Pressure as a control on the lattice parameter c of HgPbTeSe (P4/mmm)

We search for the pressure that brings the lattice parameter c of HgPbTeSe (P4/mmm) to 5.846 Å within 0.007 Å, using PBEsol in VASP. Runs are available at 0, 2, 4 and 6 GPa and at no other setting.

The first run, at 0 GPa, gives 5.902 Å. It is known that pressure usually shortens the lattice parameters. As the present result is too high, the search continues with 4 GPa and finds 5.802 Å. The linear estimate from the last two runs points to about 2.2 GPa, so we run at 2 GPa, the closest available setting. It yields 5.849 Å. This is within the tolerance, so the search ends.